Among 11 films with (11-20) faces, which one has an ionisation energy of 5.07 eV, within 0.07 eV? Calculations with PBEsol in GPAW check one candidate at a time. The structures come from an earlier relaxation with LDA. The table below gives the band gap for each candidate. The values come from earlier calculations.

```
candidate	crystal structure	film	band gap (eV)
InCuPI(11-20)	R3m	6.2 Å	0.7
GaAlP2(11-20)	P3m1	5.7 Å	1.1
BiSb(11-20)	R3m	6.6 Å	0.2
LiGaO2(11-20)	R-3m	8.7 Å	2.8
Al2AsP(11-20)	P3m1	9.8 Å	1.6
AlInSbP(11-20)	R3m	8.4 Å	0.9
Ga2AsP(11-20)	R3m	9.7 Å	0.7
Na2YTlF8(11-20)	–	8 Å, Tl at the surface	3.6
ZnCdO2(11-20)	R3m	10.0 Å	0.7
Na2YSbF8(11-20)	–	8 Å, Sb at the surface	4.7
Cd2TeS(11-20)	P3m1	4.3 Å	2.3
```

Earlier results for films with (11-20) faces help here. In these, the ionisation energy is mostly higher when the band gap is larger.

Al2AsP(11-20) is calculated first. Its ionisation energy is 5.60 eV. The result is above the target. We pick a crystal with a smaller band gap. This is Ga2AsP(11-20), at 0.7 eV. It gives 5.11 eV. This crystal fits. The search stops here.